## Searching crystals of space group P-3m1 for the desired volume per atom

Which of 12 crystals of space group P-3m1 has a volume per atom of 26.7 Å³, within 0.9 Å³? The candidates were calculated one at a time with r2SCAN in the unnamed plane-wave code to answer this.

Each candidate's mean atomic mass, available before the search, appears in the table below.

```
candidate	mean atomic mass (u)
SiGe2	57.8
SiC2	17.4
Mg3H4O5	13.1
Zr2B3	43.0
SiSn2	88.5
AlH2O2	12.2
GeSn2	103.3
CrTe2	102.4
Be3C2	10.2
AlNi2	48.1
Te2S3	70.3
EuCd2Sb2	124.1
```

The choice of candidates was guided by a trend seen earlier for crystals of space group P-3m1: where the mean atomic mass is higher, the volume per atom is mostly larger as well.

AlH2O2 is taken first, and its volume per atom comes to 8.5 Å³. As the result falls short of the target, SiSn2, with a higher mean atomic mass of 88.5 u, is calculated next and gives 29.9 Å³. A straight line through the last two results puts the target at a mean atomic mass of about 77.1 u. Of the candidates left, Te2S3 comes nearest, at 70.3 u, and it gives 26.1 Å³. The value is close enough to 26.7 Å³ to identify this crystal as the one sought, after three runs.